Mean nearest-neighbour distance of ScAl3 (Cu3Au type) as a function of pressure

The pressure is varied until the mean nearest-neighbour distance of ScAl3 (Cu3Au type) equals 2.8643 Å to within 0.0050 Å. Each run is a calculation with PBE+D2 in Quantum ESPRESSO. Calculations are available only at the following settings: 0, 2.5, 5 and 10 GPa.

A first calculation is carried out at 10 GPa. It gives 2.7959 Å. The present value is too low. As pressure usually brings the atoms closer together, the appropriate next setting is 5 GPa. The calculation at this setting gives 2.8408 Å.

A straight line through the last two runs reaches the target at about 2.4 GPa. The nearest available setting is 2.5 GPa, which gives 2.8676 Å. The result matches the target within the tolerance, and the workflow stops after three runs.